Which of 13 crystals with the half-Heusler structure has a mean nearest-neighbour distance of 2.5309 Å, within 0.0100 Å? We calculate the mean nearest-neighbour distance candidate by candidate with LDA in GPAW 26.7.0. We start from the mean atomic mass, which is known for all candidates:

<table>
<tr><th>candidate</th><th>mean atomic mass (u)</th></tr>
<tr><td>MgCuSn</td><td>69</td></tr>
<tr><td>NbCoSb</td><td>91</td></tr>
<tr><td>MgNiBi</td><td>97</td></tr>
<tr><td>LiZnAs</td><td>49</td></tr>
<tr><td>TiNiSb</td><td>76</td></tr>
<tr><td>NbRuAs</td><td>90</td></tr>
<tr><td>AlCuRu</td><td>64</td></tr>
<tr><td>ZrAlAu</td><td>105</td></tr>
<tr><td>ZrRhAs</td><td>90</td></tr>
<tr><td>LuNiBi</td><td>148</td></tr>
<tr><td>ScAuGe</td><td>105</td></tr>
<tr><td>HfIrSb</td><td>164</td></tr>
<tr><td>CoWSi</td><td>90</td></tr>
</table>

Earlier results indicate that, among crystals with the half-Heusler structure, the mean nearest-neighbour distance is mostly larger when the mean atomic mass is higher. We let this guide the search.

1. For ZrAlAu, the first candidate, we obtain a mean nearest-neighbour distance of 2.6871 Å.
2. The result lies above the target. We move to a lower mean atomic mass and choose AlCuRu (64 u), which yields 2.4071 Å.
3. The last two results define a line that meets the target at a mean atomic mass of roughly 82 u. We choose TiNiSb, with 76 u, and get 2.5151 Å.
4. This is too low, so we take a crystal with a higher mean atomic mass next: NbRuAs, whose mean atomic mass is 90 u. It gives 2.5366 Å.

This crystal is the one the search looks for, and the search ends after four runs.